The formation energy of Sc3InN4 (Pmmm) was to be brought to −1.03 eV/atom, within 0.03 eV/atom, by choice of the share of Sc replaced by Al. The runs used LDA in the unnamed plane-wave code. The set of settings was fixed in advance at 0, 33.3, 66.7 and 100 %, so runs could be made at these values only.

The search began at 66.7 %, which gave −1.13 eV/atom.

Too low so far. One run alone could not show the direction, and a second was made at 100 %, with −1.03 eV/atom. That met the target of −1.03 eV/atom within the tolerance, so the search stopped.